Calculations with PET-OMAD-S in UPET were used to find the share of Ti replaced by Hf that brought the elastic constant C11 of TiB2 (P6/mmm) to 541 GPa, within 5 GPa. The runs were limited to 0, 25, 75 and 100 %. No other settings were possible.

The first run, at 0 %, gave 635 GPa.

The result of the first run, made at an end of the range of settings, was too high. That left only the settings on one side. 25 % was tried next and gave 588 GPa.

Since the last step had not gone far enough, the next run went further, to 75 %, and gave 557 GPa.

Right direction, too short a step. Continued to 100 %: 538 GPa.

The result lay within the tolerance, so the search stopped there.

Interpolated between runs: exactly 541 GPa at about 96.1 %.